The question is which of 12 crystals that contain tungsten has a formation energy of -0.7313 eV/atom, within 0.1000 eV/atom. The formation energy is calculated with r2SCAN in the unnamed code, one candidate at a time.

For each candidate, the mean nearest-neighbour distance is known from earlier work. The table lists them.

\begin{tabular}{lrr}
\hline
candidate & structure & mean nearest-neighbour distance (Å) \\
\hline
TaWO4 & I-4m2 & 1.99 \\
AlCuWMo & F-43m & 2.67 \\
TiWSiGe & Pmm2 & 2.61 \\
VWO5 & I4mm & 1.81 \\
WGeC2 & P-4m2 & 2.03 \\
Ti3Al2WC2 & P3m1 & 2.28 \\
TaWSi & P3m1 & 2.54 \\
TaW2N3 & R32 & 2.20 \\
TiWC & P3m1 & 2.12 \\
ZrWO5 & Amm2 & 1.91 \\
AlWS4 & Cmmm & 2.35 \\
AlWB & Cmcm & 2.16 \\
\hline
\end{tabular}

Among crystals that contain tungsten, a larger mean nearest-neighbour distance has mostly gone together with a higher formation energy in earlier results, and we can use that to pick candidates.

1. I started with TaWO4, which gives -2.3505 eV/atom.
2. Too low. A larger mean nearest-neighbour distance should help, so AlWS4 is next, with a mean nearest-neighbour distance of 2.35 Å, and it gives -0.6904 eV/atom.

So this crystal is the one, found after two runs.